Crystals that contain nitrogen and their minimum direct gaps: finding a match

We're looking among 9 crystals that contain nitrogen for one with a minimum direct gap of 2.4 eV, give or take 0.1 eV. Each candidate is calculated with PW91 in FLEUR, one after the other. One thing to keep in mind: the structures were relaxed beforehand with a different method, r2SCAN. The table gives the mean atomic mass for each candidate, which we have already.

```
candidate  structure  mean atomic mass (u)
NaNbN2          R-3m                  36.0
LiNbN2          R-3m                  32.0
AlN         P6_3/mmc                  20.5
AlBN2            R3m                  16.5
NbAgN2          R-3m                  57.2
Sc2AlN3         Immm                  26.5
RbNbN2          R-3m                  51.6
Ga3InN4         P3m1                  47.5
Sc5In2N7        C2/m                  39.5
```

Earlier results for crystals that contain nitrogen show that those with a higher mean atomic mass mostly have a smaller minimum direct gap. That gives us a way to choose the next candidate. So we try AlN first, and the minimum direct gap is 3.5 eV. Too high. We go to a higher mean atomic mass and take NaNbN2, whose mean atomic mass is 36.0 u. That gives 1.3 eV. If we draw a straight line through the last two points, the target sits at a mean atomic mass near 28.2 u. The closest remaining candidate is Sc2AlN3, at 26.5 u, which gives 1.6 eV. We've now done three runs, and it's worth stepping back. The pattern in the results, together with the search rule, points to a mean atomic mass between 20.5 u and 26.5 u. When we check the candidates we haven't run yet, none of them has a value there. So we stop here without a match, and the closest result remains 1.6 eV for Sc2AlN3.